### Finding the strain along [100] under uniaxial stress at which Cu3SbS4 (I-42m) reaches a chosen uniaxial stress

We wish to determine the strain along [100] under uniaxial stress that brings the uniaxial stress of Cu3SbS4 (I-42m) to -0.54 GPa, to within 0.10 GPa. The calculations are made in GPAW with PBEsol. It should be kept in mind that runs are possible at -2, -1, +1 and +2 % and at no other settings.

The first run, at +1 %, gives 0.49 GPa.

The current value is too high. From physics we expect the following: more stretching needs more tensile stress. Following this, we continue with -1 % and obtain -0.48 GPa.

The value agrees with the target of -0.54 GPa within the tolerance, which concludes the search after two runs.